Ni3CuN (Pm-3m), density. Want 8.53 g/cm³, within 0.02 g/cm³. Will scan pressure. PBEsol calculations in the unnamed plane-wave code. We can compute at -2, -1, 0, 0.3, 0.7, 1.5, 3, 5, 7.5 and 10 GPa and at no other settings.

First calculation at 0.3 GPa gives 8.43 g/cm³. The result is too low. From physics, pressure raises the density. So the search goes to 3 GPa. It gives 8.53 g/cm³. This is within the tolerance of the target. The search ends.